# Finding a crystal with a given formation energy among crystals that contain antimony

Task: find which of 15 crystals that contain antimony had a formation energy of −1.2300 eV/atom, within 0.0800 eV/atom. The formation energy was calculated with MACE-MPA-0+D3(BJ) in MACE 0.3.16, one candidate at a time. The table below records the mean nearest-neighbour distance of the candidates, taken from earlier calculations.

| candidate | mean nearest-neighbour distance (Å) |
|---|---|
| Al2GaSbAsP (P1) | 2.4164 |
| BaSrSb4O12 (P2/m) | 2.0795 |
| Al3SbAsP (Cm) | 2.4174 |
| Si3Sb2O9 (P6_3/m) | 1.6868 |
| Zn4Sn4SbP7 (P1) | 2.4223 |
| Bi4Sb2Se3 (P-3m1) | 2.9726 |
| Al4GaSb5 (R3m) | 2.6559 |
| Bi5Sb3Se12 (Pm) | 2.7609 |
| TaPbSbO6 (F-43m) | 2.0771 |
| Sb2IBrO2 (P4mm) | 2.5810 |
| Al2GaSbAs2 (Imm2) | 2.4808 |
| AlTlSb2 (P-4m2) | 2.7266 |
| InAlSb2 (P-4m2) | 2.7049 |
| Si4BiSb3O14 (R-3m) | 1.9227 |
| In4SbAsP2 (P-42m) | 2.6197 |

For crystals that contain antimony, earlier results showed mean nearest-neighbour distance and formation energy rising together: where the mean nearest-neighbour distance was larger, the formation energy was mostly higher as well. The candidates were chosen accordingly.

Run 1 was on Bi4Sb2Se3. The formation energy came to −0.1960 eV/atom.

The last result was above the target. Next was Sb2IBrO2, chosen for its smaller mean nearest-neighbour distance of 2.5810 Å, and it gave −1.2392 eV/atom.

The value fell within the tolerance, so the search ended with this crystal.